The question here is which of 13 crystals that contain silicon has a volume per atom of 35.43 Å³, within 0.70 Å³. We calculate the volume per atom one candidate at a time with PBE in VASP. The table below gives the mean atomic mass of each candidate, which we know in advance.

```
candidate           mean atomic mass (u)
Sc4SiS2 (P3m1)                     38.86
BSi2N (P-3m1)                      20.25
Y2SiO (P-4m2)                      55.47
Si6B (R-3)                         25.62
Si5O (P6/mmm)                      26.07
Sr2Si4Bi (P4/mmm)                  70.94
BaY3Si (P-6m2)                     86.43
Mg2SiN2 (P4/mbm)                   20.94
Nb3Si2O (P-6m2)                    58.48
Ta2SiN2 (P6_3/mmc)                 83.60
Si3S2 (R-3m)                       29.68
RbSr3AlSi3 (Pm-3m)                 57.45
TiMoSi4 (Amm2)                     42.69
```

For crystals that contain silicon, earlier results suggest that a higher mean atomic mass mostly goes with a larger volume per atom. That tells us which candidate to try.

First up is Si3S2, with a volume per atom of 18.47 Å³. As the result falls short of the target, Ta2SiN2, with a higher mean atomic mass of 83.60 u, is calculated next and gives 13.48 Å³. With Ta2SiN2 we actually got further from the target, which the rule of thumb didn't predict. Clearly the mean atomic mass doesn't decide everything. With the value below the target, BaY3Si is tried next for its higher mean atomic mass of 86.43 u. The result is 35.00 Å³. This is the crystal we were looking for, so the search ends here.